The search seeks, among 12 crystals that contain nitrogen, one with a band gap of 1.642 eV to within 0.200 eV, calculating each candidate in turn with HSE06 in PySCF. The crystal structures were relaxed beforehand with PBEsol. Each candidate's mean atomic mass, known in advance, is given below.

```
candidate            mean atomic mass (u)
TiNF (half-Heusler)                  27.0
Sc2GaN3 (P-3m1)                      33.6
Y3AlN4 (P-43m)                       43.7
YScAlInN4 (Pmm2)                     41.5
CdGe2SnN4 (Cm)                       54.1
AlN (NiAs type)                      20.5
Cs4BrN (P-43m)                      104.3
Ag4BrN (P-43m)                       87.6
ZnSnN2 (R3m)                         53.0
GaAlN2 (Pmc2_1)                      31.2
InBN2 (P3m1)                         38.4
Li4BrN (P-43m)                       20.3
```

Among crystals that contain nitrogen, a higher mean atomic mass has mostly gone with a smaller band gap in earlier results. The choice of candidates follows this rule.

The first calculation, of CdGe2SnN4, yields 0.717 eV. Too low, so the search turns to a lower mean atomic mass, choosing YScAlInN4 (41.5 u), which gives 2.378 eV. From the last two results, a linear estimate gives a mean atomic mass of about 47.1 u. The closest candidate left is Y3AlN4 (43.7 u), which gives 1.721 eV. This meets the target of 1.642 eV within the tolerance, so the crystal is the one looked for.